The aim is to establish, by r2SCAN calculations in the unnamed code, the biaxial strain in the (0001) plane at which the density of AlGa2PN2 (P3m1) equals 4.46 g/cm³ to within 0.01 g/cm³. Calculations can only be run at the following settings: -1.5, -0.75, 0, +0.75 and +1.5 %.

We began at +0.75 %, which gives 4.50 g/cm³.

The result stands too high, and stretching a crystal usually lowers its density. On that basis +1.5 % is chosen next and gives 4.46 g/cm³. The value falls within tolerance, which concludes the search after two runs.